### Setting the strain normal to the plane of Si3Ge3Sn2 (Pm) by varying the biaxial strain in the (001) plane

Using PBE in CP2K 2026.2, we search for the biaxial strain in the (001) plane at which the strain normal to the plane of Si3Ge3Sn2 (Pm) equals 1.0 %, give or take 0.1 %. Calculations are available only at -2.4, -1.2, +1.2 and +2.4 %, so the answer has to be one of these settings.

A first calculation at +1.2 % yields -0.6 %. With the value too low, the relevant fact is that a crystal that is stretched in a plane usually gets thinner across it. Accordingly the next run uses -2.4 %, giving 1.0 %. That is close enough to 1.0 %, and the search stops after two runs.